## Which of the crystals of space group Cmc2_1 has the minimum direct gap we want?

Among 9 crystals of space group Cmc2_1, which one has a minimum direct gap of 6.6 eV, within 0.1 eV? I find out with r2SCAN calculations in the unnamed plane-wave code, one crystal at a time. Earlier calculations give the volume per atom for each candidate, as listed here.

```
candidate  volume per atom (Å³)
LaTaSe4                   26.65
ScTaO4                    12.64
LaTaO4                    13.69
Ga3PN2                    13.85
Li2PNO2                    9.51
Sr2MgSb2                  34.30
YTaO4                     13.11
Zn2PN3                    10.44
Ge2As2O                   21.67
```

To pick candidates, I rely on what earlier results show for crystals of space group Cmc2_1: those with a larger volume per atom mostly have a smaller minimum direct gap. My first calculation is for YTaO4, which gives 4.4 eV. I need a higher value, so I go to a crystal with a smaller volume per atom. For Li2PNO2, with 9.51 Å³, I get 6.6 eV. With this result I have found the crystal I was looking for.